### Searching crystals of space group P-4m2 for a target shear modulus

Which of 14 crystals of space group P-4m2 has a shear modulus of 37.52 GPa, within 2.00 GPa? Each candidate is calculated in turn. The calculations use PET-OMat-S in UPET 0.3.1. Earlier calculations supply the volume per atom. The table gives it for every candidate.

```
candidate    volume per atom (Å³)
Zn3HgSe4                   25.280
TiNb3Co8                   12.543
GaAgTe2                    31.802
Li2HfCoP2                  16.114
Ti2FeNiSn2                 17.802
NiPd2PtSi2                 14.963
LuMgIn3Tl3                 26.205
TiSiC2                     11.960
V3Ga2Ni3N2                 11.544
Pt2NCl                     15.769
In2SbAs                    33.036
KLiHfN2                    17.528
Hf2CoPd3Si4                15.199
ZnBeS2                     17.195
```

Earlier results for crystals of space group P-4m2 show a trend. Those with a larger volume per atom mostly have a lower shear modulus. This guides the choice. The rule applies only to crystals of space group P-4m2. Hf2CoPd3Si4 is calculated first. Its shear modulus is 62.59 GPa. The result is too high. Next comes Ti2FeNiSn2, with a larger volume per atom of 17.802 Å³. Its value is 38.27 GPa. The match is found. The search ends here, after two runs.